For Ag2AuSn (P3m1), the density should reach 11.355 g/cm³, within 0.007 g/cm³. The biaxial strain in the (0001) plane needed is found with vdW-DF-cx in SIESTA. The choice is limited to 0, +0.5, +1 and +1.5 %, since runs are possible only there.

The first result, at 0 %, is 11.443 g/cm³.

+1 % comes next and gives 11.351 g/cm³. It was chosen because the value so far is too high and stretching a crystal usually lowers its density. At +1 %, with 11.351 g/cm³, the target of 11.355 g/cm³ is met after two runs.